### Tuning the volume per atom of Ni3Ag3Sn2 (Pm) by changing the strain along [100] under uniaxial stress

For Ni3Ag3Sn2 (Pm), we looked for the strain along [100] under uniaxial stress at which the volume per atom was 16.12 Å³, give or take 0.01 Å³. We ran PET-OMat-S in UPET at one setting after another. We could only run calculations at -1.6, -0.8, 0, +0.8 and +1.6 %, so we limited the search to these settings.

As a starting point we chose 0 %. The result was 16.21 Å³.

We were too high at this stage. Since stretching a crystal usually gives it more volume, we moved to −0.8 %, on the side that should correct this. That run gave 16.17 Å³.

We drew a straight line through the last two results. It crossed the target at about −1.80 %, so we ran the nearest available setting, −1.6 %, and got 16.12 Å³.

This met the target of 16.12 Å³ within the tolerance, so we stopped.